Matching a required volume per atom of TaNbCo3Cu3 (P-6m2) through the biaxial strain in the (11-20) plane

Using PBEsol in the unnamed code, we searched for the biaxial strain in the (11-20) plane at which the volume per atom of TaNbCo3Cu3 (P-6m2) came to 12.05 Å³, within 0.02 Å³. Because runs were possible at -1.2, 0, +1.2 and +2.4 % only, the search was restricted to this set of settings.

The first setting tried was +2.4 %, and the result was 12.52 Å³. At this point the value was too high. From physics, stretching a crystal usually gives it more volume. Following this, +1.2 % was run next and gave 12.35 Å³.

From a straight line through the two most recent runs, the target lay at about -0.9 %. The next run was made at -1.2 %, the nearest available setting, and gave 12.05 Å³. This was within the tolerance of the target, so the search ended.

The runs were recorded in the table below in the same order as they were made.

```
strain (%)  volume per atom (Å³)
2.4                        12.52
1.2                        12.35
-1.2                       12.05
```